The question is which of 12 crystals of space group R3c reaches a minimum optical phonon frequency of 47 cm⁻¹, to within 4 cm⁻¹. Each candidate is calculated in turn using PBE in the unnamed plane-wave code. For each candidate, the mean nearest-neighbour distance was already available from earlier calculations:

```
candidate	mean nearest-neighbour distance (Å)
LiNbO3	1.9243
NaTaS3	2.4141
LiTaS3	2.3846
ZnSnO3	2.0271
GaInO3	1.9976
GdGaO3	2.0347
AlBiO3	1.9822
ScBiO3	2.1131
YGaO3	2.0215
BiFeO3	2.0223
RuBiO3	2.1283
Ag3SbS3	2.4466
```

Earlier results for crystals of space group R3c show that those with a larger mean nearest-neighbour distance mostly have a lower minimum optical phonon frequency. This was used to guide the choice of the next candidate. For the first candidate, YGaO3, the result is 154 cm⁻¹. Since the value is too high, the next candidate is Ag3SbS3, with a larger mean nearest-neighbour distance of 2.4466 Å. Its result is 15 cm⁻¹. From a straight line through the last two results, the target should lie at a mean nearest-neighbour distance of about 2.3487 Å. LiTaS3, at 2.3846 Å, is the nearest of those left and gives 48 cm⁻¹. This crystal is therefore the one the search was looking for.